At which pressure does the lattice parameter a of ScAgO3 (P6_3cm) come to 5.984 Å, within 0.009 Å? This is answered with calculations in SIESTA, using LDA. We can run calculations at the following settings only: 0, 2, 4 and 8 GPa.

The first setting tried is 0 GPa. The calculation gives 6.054 Å.

At this point the value is too high. The relevant fact is that pressure usually shortens the lattice parameters. This points to 2 GPa as the next setting. The run gives 6.028 Å.

By a linear estimate, the target lies at about 5.4 GPa. We take the nearest available setting, 4 GPa. The result is 6.003 Å.

The last step moved toward the target but fell short. So the next setting is 8 GPa, further along. The result is 5.957 Å.

No available setting meets the target. The results for 4 GPa and 8 GPa lie on either side of 5.984 Å. Both miss the tolerance. The closest is 4 GPa, which gives 6.003 Å. Straight-line interpolation puts the target at about 5.7 GPa.